**Locating a crystal of specified substitution energy among point defects in crystals that contain nitrogen**

Which of 10 point defects in crystals that contain nitrogen has a substitution energy of 3.5 eV, within 0.3 eV? The substitution energy is calculated for one candidate at a time with PET-OMat-S in UPET 0.3.1. Values of the change in volume per atom from earlier calculations are given for each candidate in the table below.

```json
[
  {"candidate": "MoN", "crystal structure": "P6_3mc", "defect": "Bi-doped, cell of 32 atoms", "change in volume (%)": 3.837},
  {"candidate": "Mg2InSbN4", "crystal structure": "Pmn2_1", "defect": "Ge-doped, cell of 32 atoms", "change in volume (%)": -1.559},
  {"candidate": "TiMo3C2N2", "crystal structure": "P-3m1", "defect": "Ge-doped, cell of 32 atoms", "change in volume (%)": 3.701},
  {"candidate": "ZrMoN2", "crystal structure": "P-6m2", "defect": "Ti-doped, cell of 36 atoms", "change in volume (%)": -1.143},
  {"candidate": "LiSi2N3", "crystal structure": "Cmc2_1", "defect": "Ga-doped, cell of 36 atoms", "change in volume (%)": 2.183},
  {"candidate": "Sc7AlN8", "crystal structure": "Cmmm", "defect": "Mg-doped, cell of 32 atoms", "change in volume (%)": -0.311},
  {"candidate": "Zr3CN", "crystal structure": "R-3", "defect": "Sc-doped, cell of 30 atoms", "change in volume (%)": -0.106},
  {"candidate": "WMoN2", "crystal structure": "P-3m1", "defect": "Hf-doped, cell of 36 atoms", "change in volume (%)": 0.932},
  {"candidate": "Al7GaN8", "crystal structure": "Cmmm", "defect": "Pb-doped, cell of 32 atoms", "change in volume (%)": 5.374},
  {"candidate": "BN", "crystal structure": "zinc blende", "defect": "C-doped, cell of 54 atoms", "change in volume (%)": 0.720}
]
```

The choice is guided by earlier results for point defects in crystals that contain nitrogen, in which a larger change in volume per atom is mostly accompanied by a higher substitution energy.

The first calculation, for Sc-doped Zr3CN, yields 0.3 eV.

The result falls short of the target. The next candidate is therefore Ga-doped LiSi2N3, whose change in volume per atom is larger at 2.183 %, and it yields 3.3 eV.

After two runs, Ga-doped LiSi2N3 gives 3.3 eV, which is within tolerance.